We seek the biaxial strain in the (100) plane at which the volume per atom of ZrPtS4 (P2/m) equals 18.1 Å³ to within 0.1 Å³. The calculations use LDA as implemented in SIESTA 5.4.2. Runs are limited to -4.5, -3, -1.5 and 0 %, and no intermediate settings are available.

Starting at -4.5 %, we obtain 17.8 Å³.

So far the value is too low. It is known that stretching a crystal usually gives it more volume. The search therefore moves to -1.5 %, which gives 18.5 Å³.

A straight line through the last two runs reaches the target at about -3.2 %. The nearest available setting is -3 %, which gives 18.1 Å³.

The deviation from the target is now within the tolerance. In all, three runs were made.